## Choosing the pressure that gives GaS (R-3m) a wanted lattice parameter a

The question is at which pressure the lattice parameter a of GaS (R-3m) reaches 3.550 Å, within 0.003 Å. Calculations with MACE-MPA-0+D3(BJ) in MACE answer it. We can run calculations at the following settings only: 0, 1, 2 and 4 GPa.

The first run is at 0 GPa. It gives 3.585 Å. The last value was too high. It is known that pressure usually shortens the lattice parameters. We therefore try 2 GPa. With this setting the result is 3.551 Å. This is within the tolerance of the target. The search stops here.